Finding the biaxial strain in the (100) plane that gives MoP2 (Cmc2_1) a chosen density

At what biaxial strain in the (100) plane does the density of MoP2 (Cmc2_1) come to 6.05 g/cm³, within 0.02 g/cm³? I answered this with LDA calculations in VASP 6.6.1. In practice, runs were possible at the following settings and no others: -2, -1, 0, +1 and +2 %.

A first run was made at +2 %, and the result is 5.97 g/cm³.

It is known that stretching a crystal usually lowers its density. As the result up to this point was too low, this pointed towards 0 %, which gave 6.13 g/cm³.

A linear estimate based on the last two runs gives about +1.0 %. The nearest available setting is +1 %, and there the result is 6.05 g/cm³.

This is close enough to 6.05 g/cm³ to meet the tolerance, and so the search ended.